Here we search for the share of Cu replaced by V that brings the lattice parameter a of Cu (fcc) to 3.6340 Å within 0.0030 Å, using HSE06 in the unnamed code. We can only run the calculation at the following settings: 0, 3.7, 6.25 and 12.5 %.

The starting run at 12.5 % comes out at 3.6940 Å. The first run used a setting at one end of the range, and its value came out too high. That leaves only settings on one side, so the next run uses 6.25 %, which gives 3.6603 Å.

Drawing a straight line through the last two points, we expect the target at about 1.4 %. At 0 %, the nearest setting we can use, the result is 3.6332 Å. Since this lies within the tolerance, we stop here.

The following table summarises the runs discussed so far, from first to last.

| share replaced (%) | a (Å) |
|---|---|
| 12.5 | 3.6940 |
| 6.25 | 3.6603 |
| 0 | 3.6332 |